A crystal with a formation energy of -2.67 eV/atom, within a tolerance of 0.10 eV/atom, is sought among 13 crystals that contain bismuth. Calculations are performed one crystal at a time, with PBE in the unnamed plane-wave code.

Values of volume per atom from earlier calculations are given for all candidates in the following table.

```
candidate      structure  volume per atom (Å³)
GeBiSbS4           I-4m2                24.265
KTi2BiO6            C2/m                16.706
ScPb2BiO6           Amm2                15.175
YAl2BiO6             R32                10.736
KHf2BiO6           Fm-3m                14.213
GaIn4Bi5             R3m                38.897
LiPb2BiO6         P4/mmm                15.349
Al5BiSb4           I-4m2                30.738
AlBiO3               R3m                11.570
FeMoBiP               Pm                17.019
LaTi2BiO6            R32                12.428
Cs4NbBiCl12         R-3m                37.242
GeSnBi2Sb2Te8         P2                34.997
```

In earlier results for crystals that contain bismuth, the volume per atom and the formation energy mostly rise together: a larger volume per atom goes with a higher formation energy. This trend is used in selecting the next candidate.

A first calculation for ScPb2BiO6 gave a formation energy of -1.55 eV/atom.

Since the value was above the target, YAl2BiO6 was tried next, with a smaller volume per atom of 10.736 Å³. The result was -2.64 eV/atom.

With this result inside the tolerance, the search among the crystals was concluded after two runs.